Looking through crystals that contain oxygen for a given shear modulus

Which of 15 crystals that contain oxygen has a shear modulus of 79.00 GPa, within 4.00 GPa? To find out, the shear modulus is calculated with revPBE in SIESTA for one candidate at a time. We begin from the formation energy of the candidates, taken from earlier calculations and given in the table that follows.

| candidate | structure | formation energy (eV/atom) |
|---|---|---|
| CaSiO3 | cubic perovskite | -2.66 |
| SiPbO3 | cubic perovskite | -1.60 |
| CaAg2O2 | C2/c | -1.20 |
| LaScO3 | cubic perovskite | -3.30 |
| CrWO6 | P4/mmm | -1.62 |
| SnCO4 | I-4 | -1.01 |
| WO3 | P6/mmm | -2.02 |
| ScAlAg2O4 | P-3m1 | -1.98 |
| GeSiO3 | cubic perovskite | -1.53 |
| ReWO6 | P4/mmm | -1.89 |
| ZnO | zinc blende | -1.42 |
| LiBiO3 | R-3 | -1.00 |
| TaIrO4 | Cmmm | -1.69 |
| Ba2TiPbO6 | P4/mmm | -2.37 |
| ScGaO3 | cubic perovskite | -1.49 |

We know from earlier results that, within crystals that contain oxygen, a higher formation energy usually comes with a lower shear modulus, and we let this guide the choice.

Our first calculation is for TaIrO4, and the result is 70.35 GPa.

The result lies below the target, and we therefore turn to a crystal with a lower formation energy: ScAlAg2O4, whose formation energy is -1.98 eV/atom. It gives 41.02 GPa.

Contrary to the rule of thumb, ScAlAg2O4 takes us further from the target. The formation energy evidently does not decide the matter alone, and we continue. We are below the target, so a crystal with a lower formation energy comes next. For CaSiO3, with -2.66 eV/atom, the value is 143.22 GPa.

If the value changed linearly with the formation energy, the target would lie at about -2.23 eV/atom. Of the candidates still open, Ba2TiPbO6 (-2.37 eV/atom) is the closest, and it gives 78.20 GPa.

With this value inside the tolerance, the search is complete after four runs, and this crystal is the one sought.